### The biaxial strain in the (110) plane at which InAlSb2 (P-4m2) reaches a target density

We searched for the biaxial strain in the (110) plane at which the density of InAlSb2 (P-4m2) equals 4.89 g/cm³ to within 0.01 g/cm³. All runs used revTPSS as implemented in VASP 6.6.1. The accessible settings are restricted to -1, 0, +1 and +2 %.

We started at +1 % and obtained 4.94 g/cm³. So far the result is too high. It is known that stretching a crystal usually lowers its density. The search therefore moves to +2 %. There the value is 4.89 g/cm³. This lies within the tolerance of the target value. No further runs are needed.